The aim was to find the pressure at which the maximum zone-centre phonon frequency without LO shift of CsBr (rock salt) reached 95 cm⁻¹, within 2 cm⁻¹. This was done with PBEsol calculations in VASP. Runs were possible at 0, 1, 2 and 3 GPa and at no intermediate or further settings.

The first value obtained, at 0 GPa, was 72 cm⁻¹. At the outermost setting the value was too low. This left the settings on one side only, and of these 2 GPa was taken next. It gave 95 cm⁻¹. This met the target within the tolerance, which concluded the search.